### Finding the share of Pt replaced by Pd at which PtGe (Pnma) attains a chosen lattice parameter b

This section concerns the share of Pt replaced by Pd needed for the lattice parameter b of PtGe (Pnma) to reach 3.708 Å, within a tolerance of 0.009 Å. I ran PBEsol calculations in SIESTA at successive settings. Calculations can be carried out only at the following settings: 0, 25, 50, 75 and 100 %.

The initial calculation at 25 % resulted in 3.679 Å. With the result below the target and no direction yet known, I tried 75 % next, which gave 3.606 Å. From a linear estimate through the last two points, the target should lie at roughly 5 %. I chose 0 % as the nearest available setting, which gave 3.707 Å. The result agrees with the target within the tolerance, and the search was complete after three runs.

All runs described above are collected below in the order in which they were made.

| share replaced (%) | b (Å) |
|---|---|
| 25 | 3.679 |
| 75 | 3.606 |
| 0 | 3.707 |